The aim is to identify, among 11 films with (100) faces, a crystal with an electron affinity within 0.1 eV of 3.3 eV. The electron affinity is obtained with PBE in CP2K for a single candidate at a time. The band gap of each candidate, known from earlier calculations, is listed in the table below.

```
candidate	crystal structure	film	band gap (eV)
GaIn2As2P(100)	I-4m2	8.4 Å	0.9
SrZrO3(100)	Pnma	5.9 Å	3.3
GaAlP2(100)	P-4m2	13.6 Å	1.0
Sr2MgWO6(100)	I4/m	8.4 Å	1.9
MnCdTe2(100)	Pmn2_1	6.9 Å	0.8
SiGe2Pb(100)	Pmn2_1	8.4 Å	0.2
Zr3Hf2O10(100)	–	9 Å, Hf at the surface	3.2
BaSn2PbO6(100)	I-42m	8.8 Å	0.8
Si2Ge(100)	I-4m2	3.9 Å, H-capped	2.1
CaHfTeO2(100)	I4mm	7.6 Å	1.1
HfTiO4(100)	I-4m2	5.8 Å	2.6
```

Within films with (100) faces, earlier calculations show that a smaller electron affinity mostly accompanies a larger band gap. Candidates are chosen with this in mind.

Starting with HfTiO4(100), one obtains an electron affinity of 4.2 eV.

A larger band gap is called for, as the last value was too high. For SrZrO3(100), with a band gap of 3.3 eV, the calculation gives 1.7 eV.

The last two results, joined by a straight line, suggest a band gap of about 2.9 eV. Among the candidates not yet calculated, Zr3Hf2O10(100) (3.2 eV) is closest. It gives 2.1 eV.

The search ends without a match. From the results so far and the rule that guided the search, the wanted crystal should have a band gap between 2.6 eV and 3.2 eV. None of the untried candidates falls in that range. The closest result was that of HfTiO4(100), at 4.2 eV.